The question is which biaxial strain in the (010) plane brings the volume per atom of Co2Sb2SO (Pm) to 16.266 Å³, within 0.030 Å³. Calculations with PBE in VASP answer it. The set of possible settings is limited to -1.5, -0.75, 0, +0.75 and +1.5 %.

At -0.75 %, the first result is 15.858 Å³. So far the result is too low. Since stretching a crystal usually gives it more volume, the next setting is +0.75 %. It gave 16.133 Å³. The linear estimate from the last two runs is about +1.48 %. The closest setting on offer is +1.5 %. The result is 16.261 Å³. This matches the target within the tolerance. The search ends here.